Goal: find the biaxial strain in the (100) plane at which Al2NiPt (Pmn2_1) has a density of 9.49 g/cm³, give or take 0.02 g/cm³. Method: PBEsol in VASP 6.6.1. Calculations were possible at -3, -2, -1 and 0 %, and at no other settings.

First run at 0 %: 9.39 g/cm³.
The value so far is too low. Since stretching a crystal usually lowers its density, the next run goes to -1 %, which gives 9.50 g/cm³.
Close enough to the target of 9.49 g/cm³. Done after two runs.
If one wanted exactly 9.49 g/cm³, interpolation points to about -0.91 %.